## Selection from crystals of four elements on the basis of shear modulus

Which of 11 crystals of four elements has a shear modulus of 56.20 GPa, within 2.00 GPa, was determined by calculating the shear modulus of the candidates one by one with PBE in CP2K 2026.2.

Values of the formation energy are available from earlier calculations for all candidates and are collected in the following table.

```
candidate           formation energy (eV/atom)
LaScIn2O6 (P-6m2)                      -2.2084
Lu2InSbO6 (R3)                         -2.3243
Cs2Sn4Br5Cl5 (Cm)                      -1.2654
BaZrSeO2 (P4/mmm)                      -2.5099
YAlIn2N4 (P3m1)                        -0.5937
CaZrSeO2 (P4/mmm)                      -2.5007
SrZrSeO2 (P4/mmm)                      -2.5426
SrScGeH (P-6m2)                        -0.5618
CaAg2IN (P4/mmm)                       -0.2243
Mg4TeSe2S (I-42m)                      -1.1407
Al2In2Sb3As (Cmm2)                     -0.1872
```

Earlier results for crystals of four elements show that those with a higher formation energy mostly have a lower shear modulus. This trend was used to guide the choice of candidates.

1. A value of 4.97 GPa was obtained for the first candidate, Cs2Sn4Br5Cl5.
2. This result is too low, so a crystal with a lower formation energy was chosen next: SrZrSeO2, whose formation energy is -2.5426 eV/atom. It gave 59.38 GPa.
3. Fitting a straight line to the last two results pointed to a formation energy of about -2.4680 eV/atom. Next was CaZrSeO2, with -2.5007 eV/atom, the nearest available. Result: 57.09 GPa.

With this value, the crystal sought was found, and no further candidates were examined.